Tuning the lattice parameter c of ScS (rock salt) by varying the share of S replaced by N

In this example, the share of S replaced by N is sought at which the lattice parameter c of ScS (rock salt) reaches 5.201 Å, within 0.040 Å. The question is answered by calculations with PBE in VASP. Calculations can be run only at the following settings: 0, 33.3, 66.7 and 100 %.

To begin with, a calculation is made at 100 %. It gives 4.518 Å. The first run was made at an end of the range, and the value obtained was too low. Only the settings on one side therefore remain, so 66.7 % is tried next. It gives 4.878 Å. A linear estimate from the last two runs puts the target at about 37 %. Since the nearest setting that can be used is 33.3 %, the next run is made there. It gives 5.021 Å. The direction of the last step was correct, but a larger change is needed. The calculation is therefore repeated at 0 %, and 5.218 Å is found. The target is therefore met within the tolerance, and the search ends here after four runs. If the runs are interpolated, exactly 5.201 Å would be reached at about 2.9 %.

The table below summarises the runs described above, listed in the order in which they were performed.

```
share replaced (%)  c (Å)
100                 4.518
66.7                4.878
33.3                5.021
0                   5.218
```